# Control of density in Rb2TaNbO6 (Pmm2) by pressure

At what pressure does the density of Rb2TaNbO6 (Pmm2) reach 6.78 g/cm³, within 0.04 g/cm³? Calculations with PBE in SIESTA 5.4.2 are used to answer this. The available settings are limited to 0, 5, 10 and 20 GPa.

A first calculation at 0 GPa gives 6.46 g/cm³. The value so far is too low. Since pressure raises the density, the next setting is 5 GPa, which gives 6.77 g/cm³. The result lies within the tolerance, so the search stops here.